We seek the biaxial strain in the (001) plane for which the calculated mean nearest-neighbour distance of Mg2ZnCdS4 (I-42m) equals 2.402 Å within 0.001 Å. All runs use PET-MAD-S 1.6 in UPET. Runs can be carried out at -2.4, -1.2, 0, +1.2 and +2.4 %, and at no other setting.

At −2.4 %, the starting point, the result is 2.383 Å.

The current value is too low, and stretching a crystal usually moves its atoms apart. Accordingly, 0 % is chosen next. It gives 2.395 Å.

A linear estimate gives about +1.4 %. The next run uses the nearest available setting, +1.2 %, and yields 2.400 Å.

The value moved toward the target without reaching it, so we continue to +2.4 %. The result is 2.406 Å.

No setting meets the target. The target of 2.402 Å lies between the results for +1.2 % and +2.4 %, which are neighbouring settings, but neither result is within the tolerance. The closest is +1.2 %, with 2.400 Å. A straight line between the two results reaches 2.402 Å at about +1.6 %.

The table that follows summarizes every run above, ordered as performed.

```
strain (%)	mean nearest-neighbour distance (Å)
-2.4	2.383
0	2.395
1.2	2.400
2.4	2.406
```